The question here is which of 12 crystals of space group P3m1 that contain sulfur has a maximum zone-centre phonon frequency without LO shift of 373 cm⁻¹ to within 6 cm⁻¹. We calculate the maximum zone-centre phonon frequency without LO shift candidate by candidate with r2SCAN, using GPAW. Earlier calculations give the volume per atom for every candidate, as summarised in the following table.

```
candidate   volume per atom (Å³)
Pb4TeSeS2                   37.2
Zn2TeS                      23.7
Zn2Hg2SeS3                  23.4
Mg3HgSe2S2                  25.4
Hg3TeS2                     29.3
Hg3TeSeS                    30.5
Zn3CdTeS3                   23.0
MgHg2S3                     25.1
Cd2HgTe2S                   31.8
MgZnSeS                     22.7
HgPbSeS                     32.2
MgCuSeS                     21.7
```

For crystals of space group P3m1 that contain sulfur, earlier results indicate that the maximum zone-centre phonon frequency without LO shift is mostly lower where the volume per atom is larger. We rely on this when choosing candidates.

The first candidate is HgPbSeS, with a maximum zone-centre phonon frequency without LO shift of 193 cm⁻¹. Since the value is too low, the next candidate should have a smaller volume per atom. We chose MgCuSeS, with 21.7 Å³, and found 373 cm⁻¹. The result falls within the tolerance, so this is the crystal the search was after.